Among 12 crystals that contain nitrogen, I look for one with a Young's modulus of 242 GPa, allowing 10 GPa either way. Each candidate is calculated separately with PET-MAD-S 1.6 in UPET 0.3.1. The following table lists the formation energy for every candidate, as known from earlier calculations.

<table>
<tr><th>candidate</th><th>formation energy (eV/atom)</th></tr>
<tr><td>HfNb2V2N5 (R3m)</td><td>-1.312</td></tr>
<tr><td>HfTiNbN3 (P3m1)</td><td>-1.695</td></tr>
<tr><td>NbW2CN2 (P-6m2)</td><td>-0.609</td></tr>
<tr><td>MgZn3Si2Sn2N8 (C2)</td><td>-0.630</td></tr>
<tr><td>AlIn5As2N4 (Cm)</td><td>-0.194</td></tr>
<tr><td>Al3GaIn2N6 (Cm)</td><td>-0.914</td></tr>
<tr><td>HfMo2N3 (P-6m2)</td><td>-0.811</td></tr>
<tr><td>ZrTi5N6 (C2/m)</td><td>-1.958</td></tr>
<tr><td>YSc2GaN4 (R3m)</td><td>-1.602</td></tr>
<tr><td>CaAg2IN (P4/mmm)</td><td>-0.327</td></tr>
<tr><td>Ta2W2MoN5 (P3m1)</td><td>-0.669</td></tr>
<tr><td>Ge5SnN8 (I-4)</td><td>-0.044</td></tr>
</table>

For crystals that contain nitrogen, earlier results suggest that the Young's modulus is mostly lower where the formation energy is higher. I let this guide the search.

I begin the search with HfMo2N3 and obtain a Young's modulus of 421 GPa.

That is too high, so I turn to a crystal with a higher formation energy: Ge5SnN8, whose formation energy is -0.044 eV/atom. It gives 241 GPa.

This candidate is the one I wanted, found after two runs.